**Searching among crystals of space group R-3m for a given effective electron mass**

Among 16 crystals of space group R-3m, we seek one whose effective electron mass is 0.49 mₑ, to within 0.02 mₑ. Each candidate is calculated in turn with LDA, using Quantum ESPRESSO 7.5. The crystal structures used here had previously been relaxed with PBEsol.

The table below lists the band gap of the candidates, as obtained in earlier calculations.

\begin{tabular}{lr}
\hline
candidate & band gap (eV) \\
\hline
YScIn2N4 & 0.97 \\
Li9PN2 & 0.97 \\
Ca6As3P & 0.85 \\
NaLaSe2 & 2.01 \\
Ba2IN & 0.98 \\
CuScO2 & 2.17 \\
CdPbS2 & 0.65 \\
NaTlO2 & 0.59 \\
YAlN2 & 0.58 \\
RbLaSe2 & 2.10 \\
Ba3Ta2O8 & 4.38 \\
Li4NCl & 1.67 \\
ScInN2 & 1.78 \\
Li9P2N & 0.94 \\
ScGaN2 & 1.34 \\
SrCN2 & 2.95 \\
\hline
\end{tabular}

For crystals of space group R-3m, earlier results indicate that the effective electron mass is mostly larger where the band gap is larger. The choice of candidate is guided accordingly.

The first candidate is Li9PN2. Its effective electron mass comes out as 0.36 mₑ.

Too low a value calls for a larger band gap. The next candidate is ScInN2, at 1.78 eV, and it yields 0.69 mₑ.

A linear estimate from the last two results places the target near a band gap of 1.29 eV. The closest remaining candidate is ScGaN2, with 1.34 eV. It yields 0.49 mₑ.

This crystal is therefore the one sought, and the search ends here.